## Choosing one of the crystals that contain indium by its minimum direct gap

Among 8 crystals that contain indium, I searched for the one whose minimum direct gap is 0.373 eV, with a tolerance of 0.040 eV. I calculated the minimum direct gap for each candidate in turn using PBEsol+SOC in GPAW 26.7.0. For the geometry of each crystal I used structures relaxed earlier with r2SCAN. For every candidate the mean atomic mass was known beforehand, as shown in the table.

| candidate | mean atomic mass (u) |
|---|---|
| AlIn2P3 (P3m1) | 58.3 |
| AlIn2AsP2 (P3m1) | 65.6 |
| Sc3InN4 (Cmmm) | 38.2 |
| AlGaInAs3 (Imm2) | 72.7 |
| YGa2InN4 (I-4) | 49.9 |
| GaInN2 (P3m1) | 53.1 |
| ScInS2 (R-3m) | 56.0 |
| AlIn2SbP2 (I-4m2) | 73.4 |

Since earlier results for crystals that contain indium show that a higher mean atomic mass mostly means a smaller minimum direct gap, I used the mean atomic mass to decide where to look next. I started with ScInS2, which gave 1.226 eV. This was too high, so I chose a crystal with a higher mean atomic mass next: AlIn2SbP2, whose mean atomic mass is 73.4 u. It gave 0.166 eV. A linear estimate from the last two results pointed to a mean atomic mass of about 70.0 u. I picked AlGaInAs3, with 72.7 u, as the closest remaining crystal and obtained 0.346 eV. So this is the crystal I was searching for, and I stopped at this point.